We searched for the strain along [0001] under uniaxial stress at which InN (wurtzite) had a mean nearest-neighbour distance of 2.188 Å, allowing a deviation of 0.001 Å. All runs used PET-OMat-S in UPET. We restricted ourselves to -1.5, 0, +1.5 and +3 %, because no calculations could be carried out at any other setting.

The first run, at 0 %, gave 2.185 Å. We were too low at this stage. Since stretching a crystal usually moves its atoms apart, we moved to +3 %, on the side that should correct this. That run gave 2.191 Å. From the last two points, a straight line gave about +1.5 % for the target. The nearest available setting was +1.5 %. It gave 2.188 Å. That was close enough, and the search ended here.